Among 8 crystals that contain magnesium, one with a minimum direct gap of 3.84 eV, within 0.10 eV, is to be found. Candidates are calculated one at a time with LAK in VASP 6.6.1. A separate PBEsol relaxation preceded these calculations.

The mean atomic mass of each candidate is already known and is listed below.

<table>
<tr><th>candidate</th><th>structure</th><th>mean atomic mass (u)</th></tr>
<tr><td>SrMgHfTiO6</td><td>Pmm2</td><td>43.43</td></tr>
<tr><td>MgPbSeS</td><td>P3m1</td><td>85.63</td></tr>
<tr><td>Mg3ZnO4</td><td>Cmmm</td><td>25.29</td></tr>
<tr><td>Mg2SiO4</td><td>Imma</td><td>20.10</td></tr>
<tr><td>Mg2SeS</td><td>R3m</td><td>39.91</td></tr>
<tr><td>Mg3TeSeS</td><td>Imm2</td><td>51.92</td></tr>
<tr><td>Mg2ZnO3</td><td>I4/mmm</td><td>27.00</td></tr>
<tr><td>Mg5TeS4</td><td>R-3m</td><td>37.74</td></tr>
</table>

Earlier results for crystals that contain magnesium show that those with a higher mean atomic mass mostly have a smaller minimum direct gap. This was used to guide the choice.

For Mg3ZnO4, taken first, the minimum direct gap is 4.46 eV. Since the last value exceeds the target, a candidate with a higher mean atomic mass is chosen. Mg2SeS (39.91 u) gives 3.81 eV. The crystal sought has been found.